Calculations with PBE in PySCF 2.15.1 were used to find the thickness of a hydrogen-capped film with (001) faces at which the minimum direct gap of Ge (diamond) came to 1.151 eV, to within 0.040 eV. Structural relaxation had been done beforehand with PBEsol. Runs were available for 5.7, 7.1, 8.5 and 10 Å, and only for these.

Starting at 7.1 Å, the calculation returned 1.530 eV.
The value was above the target. With one run only the direction was unknown, so 10 Å was tried next, giving 1.131 eV.
The search ended here, since the result was within the tolerance.